**Finding the strain along [0001] under uniaxial stress that gives AlGaInN3 (P3m1) a chosen transverse strain**

Runs with MACE-MPA-0 in MACE 0.3.16 are used to find the strain along [0001] under uniaxial stress that brings the transverse strain of AlGaInN3 (P3m1) to 0.272 %, within 0.050 %. Calculations are available only at -2.4, -1.2, +1.2 and +2.4 %.

The first result, at +1.2 %, is -0.211 %.
So far the result is too low, and a crystal that is stretched in one direction usually shrinks across it. The search therefore continues with -1.2 %, giving 0.239 %.
That lies close enough to the target of 0.272 %, and the search stops here.